This study searches among 11 crystals that contain oxygen for one with a minimum direct gap of 3.96 eV, to within 0.10 eV, calculating candidates one by one with r2SCAN0 in the unnamed plane-wave code. The calculations start from structures that had previously been relaxed with r2SCAN. The following table lists the candidates together with their known mean atomic mass.

| candidate | structure | mean atomic mass (u) |
|---|---|---|
| ScNbO4 | P2/c | 34 |
| In2Ge2O7 | C2/m | 44 |
| Y2HfTiO7 | Cm | 47 |
| AlInCdO4 | R3m | 45 |
| GaInCdO4 | R3m | 52 |
| CaZn3O4 | R3m | 38 |
| Zn3CdO4 | R3m | 47 |
| MgBi2O6 | P4_2/mnm | 60 |
| Ba3Ga2O6 | I4/mmm | 59 |
| LiNbO3 | R-3 | 30 |
| Ba2ZrTiO6 | P4/mmm | 51 |

Among crystals that contain oxygen, a higher mean atomic mass has mostly gone together with a smaller minimum direct gap in earlier results, and the search uses this as a guide.

The first calculation, for LiNbO3, yields a minimum direct gap of 6.59 eV.

As the result exceeds the target, we turn to a crystal with a higher mean atomic mass, namely Y2HfTiO7 (47 u), which yields 5.46 eV.

The value is above the target. The next candidate therefore has a higher mean atomic mass: Ba3Ga2O6, at 59 u, gives 3.94 eV.

This crystal is therefore the one that was looked for, and the search ends here.